Screening crystals of three elements for a chosen volume per atom

Which of 10 crystals of three elements has a volume per atom of 21.39 Å³, within 0.70 Å³? The volume per atom is computed one candidate at a time with rev-vdW-DF2 in VASP 6.6.1.

Each candidate's mean atomic mass is known in advance:

```json
[
  {"candidate": "MoSn2Te6", "structure": "C2/m", "mean atomic mass (u)": 122.11},
  {"candidate": "V2Ge2O5", "structure": "P-3m1", "mean atomic mass (u)": 36.35},
  {"candidate": "GePb5C4", "structure": "P3m1", "mean atomic mass (u)": 115.67},
  {"candidate": "ZrTeSe", "structure": "P-6m2", "mean atomic mass (u)": 99.27},
  {"candidate": "CuSn3O4", "structure": "Fmm2", "mean atomic mass (u)": 60.46},
  {"candidate": "Cd3HgS4", "structure": "Cm", "mean atomic mass (u)": 83.26},
  {"candidate": "Sc2GeS", "structure": "R-3m", "mean atomic mass (u)": 48.65},
  {"candidate": "SnPbI6", "structure": "R3", "mean atomic mass (u)": 135.91},
  {"candidate": "Ni3Pt2Ru3", "structure": "P4mm", "mean atomic mass (u)": 108.68},
  {"candidate": "CdGe2Cl6", "structure": "P-3m1", "mean atomic mass (u)": 52.26}
]
```

The choice uses a trend from earlier results for crystals of three elements: where the mean atomic mass is higher, the volume per atom is mostly larger too.

1. First up: Ni3Pt2Ru3, giving 12.98 Å³.
2. Too low. A higher mean atomic mass should help, so the next candidate is MoSn2Te6, with a mean atomic mass of 122.11 u. It gives 29.52 Å³.
3. Linear estimate: the target sits at a mean atomic mass near 115.51 u. Of the remaining candidates, GePb5C4 (115.67 u) is closest, giving 21.36 Å³.

This crystal fits, so the search stops.